To find a crystal with an entropy at 298 K of 42 J/(K·mol of atoms), within 1 J/(K·mol of atoms), among 13 crystals of three elements, the candidates are calculated successively with PET-OMAD-S in UPET 0.3.1.

Earlier calculations provide the mean nearest-neighbour distance for every candidate, as given in the following table.

```
candidate	mean nearest-neighbour distance (Å)
Sc3PbC (Pm-3m)	2.44
GaCuTe2 (I-42d)	2.57
MgHf2B6 (R-3m)	2.02
GeSnPb2 (P-4m2)	2.80
Al4NiOs3 (Im-3m)	2.57
MgSO4 (Cmcm)	1.57
CdPb3S4 (R-3m)	2.86
Al3InSb4 (P-4m2)	2.69
Sc3InN (Pm-3m)	2.39
ScAl2N3 (P3m1)	1.92
RbCu4S3 (P4/mmm)	2.43
NbWMo2 (Heusler)	2.74
HgZnTe2 (P-4m2)	2.69
```

The choice is guided by a trend in earlier results for crystals of three elements: those with a larger mean nearest-neighbour distance mostly show a higher entropy at 298 K.

The first calculation, for GeSnPb2, gives an entropy at 298 K of 50 J/(K·mol of atoms).

To lower the result, the search moves to a smaller mean nearest-neighbour distance, selecting GaCuTe2 (2.57 Å). The value obtained is 41 J/(K·mol of atoms).

This identifies the crystal sought, and the search concludes after two runs.